This section determines the biaxial strain in the (0001) plane for which Ta3W2C5 (R-3m) has a density of 14.3 g/cm³, with a tolerance of 0.1 g/cm³. The calculations were done with VASP at the r2SCAN level. Runs are limited to -1.5, 0, +1.5 and +3 %.

A first calculation at 0 % yields 14.8 g/cm³. So far the value is too high. It is known that stretching a crystal usually lowers its density. The next setting is therefore +3 %, which gives 14.3 g/cm³. At +3 %, the value of 14.3 g/cm³ meets the target. No further runs are needed.